Finding the biaxial strain in the (0001) plane at which WC (WC type) reaches a target volume per atom

The volume per atom of WC (WC type) depends on the biaxial strain in the (0001) plane. Runs with PBE in Quantum ESPRESSO are used to find where it comes to 10.27 Å³, within 0.04 Å³. Runs can only be done at -1.5, 0, +1.5 and +3 %. Nothing in between is available.

The search begins at 0 %, with a result of 10.53 Å³. So far the result is too high. It is known that stretching a crystal usually gives it more volume. This points to -1.5 % as the next setting, and it gives 10.27 Å³. That is close enough to the target of 10.27 Å³, so the search stops here after two runs.